For GaInP2 (P-4m2), the mean nearest-neighbour distance depends on the biaxial strain in the (001) plane. Runs with CHGNet 0.3.0 in the chgnet package find the biaxial strain in the (001) plane that gives 2.417 Å, within 0.001 Å. Calculations can be done at -2.4, -1.2, 0, +1.2 and +2.4 % and at no other setting.

The search starts at +1.2 %. The result is 2.432 Å. The value so far is too high. Since stretching a crystal usually moves its atoms apart, the next setting is -1.2 %. It gives 2.421 Å.

A straight line through the last two runs reaches the target at about -2.1 %. The nearest available setting is -2.4 %. It gives 2.417 Å. This is close enough. The search stops.

Below is the full list of runs, in the order they were carried out.

```
strain (%)	mean nearest-neighbour distance (Å)
1.2	2.432
-1.2	2.421
-2.4	2.417
```